Here we're looking for the strain along [0001] under uniaxial stress that gives MgZnSe2 (R-3m) a uniaxial stress of 0.843 GPa, within 0.200 GPa. The calculations are done with PET-OMat-S in UPET. Keep in mind that the choices are -2, -1, +1 and +2 %. We can't do a run at any other setting.

The first run, at −2 %, gives −1.903 GPa. We know that more stretching needs more tensile stress. With the current value too low, the sensible next step is −1 %, and that gives −0.931 GPa.

The linear estimate from the last two runs puts the target at about +0.8 %. At +1 %, the nearest option, we get 0.862 GPa. This result meets the target within the tolerance, and with three runs made, we're finished.